This memo sets out a search among 11 crystals of space group Pm for a maximum zone-centre phonon frequency without LO shift of 165.4 cm⁻¹ within 30.0 cm⁻¹, calculating one candidate at a time with MACE-MPA-0+D3(BJ) in MACE. The table below lists the bulk modulus of every candidate, as obtained in earlier calculations.

\begin{tabular}{lr}
\hline
candidate & bulk modulus (GPa) \\
\hline
Sb2Te2Se & 33 \\
Mg2ZnCdO4 & 112 \\
ZnGa6SiN8 & 168 \\
Y2AlGaIn2N6 & 169 \\
BiSb3Te4Se2 & 34 \\
Si2Ge3SnN8 & 171 \\
ZrZnAl2N4 & 170 \\
ZnIn6SiN8 & 116 \\
NiPtRu2Ge4 & 175 \\
ZnAl6SiN8 & 189 \\
MgZn2CdTe4 & 45 \\
\hline
\end{tabular}

Among crystals of space group Pm, a higher bulk modulus has generally gone with a higher maximum zone-centre phonon frequency without LO shift in earlier results, and the search is steered accordingly. We began with ZnIn6SiN8, which gives 768.1 cm⁻¹. Being too high, this points towards a lower bulk modulus. The candidate Sb2Te2Se, with a bulk modulus of 33 GPa, gives 182.8 cm⁻¹. The result lies within tolerance of the target of 165.4 cm⁻¹, so the search closes with this crystal.